## Finding a given band gap among crystals of three elements

The question is which of 11 crystals of three elements has a band gap of 0.786 eV, within 0.060 eV. The band gap is calculated with LDA in Quantum ESPRESSO 7.5, one candidate at a time. The structures used here were relaxed beforehand with r2SCAN+D3(BJ). Below is the mean atomic mass of each candidate, which is already known.

\begin{tabular}{lr}
\hline
candidate & mean atomic mass (u) \\
\hline
Pt2Se3S (Pm) & 109.86 \\
AlHO2 (Cmc2\_1) & 15.00 \\
Zr2Se3S (Cm) & 75.24 \\
Mg2SO4 (P2/c) & 20.67 \\
Mo4Se7S (Cm) & 80.72 \\
SnSeS (P6\_3mc) & 76.58 \\
SbSBr (Pnma) & 77.91 \\
HfNb2Te6 (P-31m) & 125.54 \\
HfTeSe (C2/m) & 128.35 \\
GeSnSe4 (P2/m) & 84.54 \\
Ga2GeTe4 (R-3m) & 103.21 \\
\hline
\end{tabular}

Among crystals of three elements, a higher mean atomic mass has mostly gone with a smaller band gap in earlier results. That guided the choice here.

The first candidate is GeSnSe4, with a band gap of 0.000 eV. Since the value is too low, the next choice is Zr2Se3S, whose mean atomic mass is lower at 75.24 u. The result is 0.336 eV. The value is too low, so a lower mean atomic mass is needed. Mg2SO4, at 20.67 u, gives 0.783 eV. This crystal is the one being sought, so the search ends after three runs.